Which of 9 crystals that contain indium has a shear modulus of 32 GPa, within 3 GPa? Candidates are calculated one at a time with PET-OMat-S using UPET 0.3.1.

Earlier calculations give the formation energy for every candidate. They are listed here.

| candidate | structure | formation energy (eV/atom) |
|---|---|---|
| Sc6Al4GaInN12 | P-1 | -1.299 |
| Al3In3As5P | P3m1 | -0.339 |
| ScIn3N4 | Pm-3m | -0.256 |
| ScZrInC | P-6m2 | -0.667 |
| In2BSbAs2 | Imm2 | 0.030 |
| AlGa2In2P5 | I-4m2 | -0.371 |
| Ga2In3 | I4/mmm | 0.018 |
| Ga2In2Bi3As | Pmm2 | -0.003 |
| YInN2 | Cm | -0.773 |

The choice of candidate relies on earlier results for crystals that contain indium. In those results, the shear modulus is mostly lower where the formation energy is higher. The first candidate is ScIn3N4. Its shear modulus comes out as 99 GPa. The last result is too high. A higher formation energy should help, so In2BSbAs2 (0.030 eV/atom) is calculated. It gives 33 GPa. The search ends with In2BSbAs2, at 33 GPa. It took two runs.